Tuning the in-plane stress of Al2CoNi (P2/m) by biaxial strain in the (010) plane

The question is at which biaxial strain in the (010) plane the in-plane stress of Al2CoNi (P2/m) reaches 1.88 GPa, within 0.40 GPa. I answer it with MACE-MPA-0 calculations in MACE. The settings open to me are -1.5, -0.75, +0.75 and +1.5 %. Nothing in between can be run.

My first setting was -1.5 %, which gives -4.24 GPa. Status: the value is too low. From physics, more stretching needs more tensile stress. I therefore ran +0.75 % next, which returned 2.04 GPa. That is within tolerance, so I stopped there. If I interpolate between the runs, 1.88 GPa itself would fall at about +0.693 %.